This search covers 8 films that contain magnesium. It looks for an electron affinity of 2.522 eV, within 0.060 eV. Each run is a PBE calculation in VASP for a single candidate. The geometries come from a prior relaxation with LDA. Known values of the band gap from earlier calculations are listed for all candidates.

\begin{tabular}{lrrr}
\hline
candidate & crystal structure & film & band gap (eV) \\
\hline
MgGeO3(11-20) & R-3 & 4.9 Å & 2.81 \\
MgSnSeS(11-20) & R3m & 5.9 Å & 1.66 \\
Mg3Cd2O5(110) & – & 8 Å, Cd at the surface & 0.96 \\
MgO(110) & – & 8 Å, Mg at the surface & 2.88 \\
MgSnTeS(11-20) & R3m & 6.1 Å & 1.43 \\
MgV2O6(110) & C2/m & 12.7 Å & 2.54 \\
MgZn2S3(010) & Cm & 5.7 Å & 2.70 \\
MgSnN2(11-20) & R3m & 10.1 Å & 0.21 \\
\hline
\end{tabular}

Among films that contain magnesium, a larger band gap mostly goes with a smaller electron affinity. Earlier results show this. The search uses it as a guide.

The first calculation is for Mg3Cd2O5(110). The result is 4.272 eV. Too high. The next pick is MgO(110), whose band gap is larger, at 2.88 eV. It gives 2.519 eV. The tolerance is met. This crystal is the result of the search.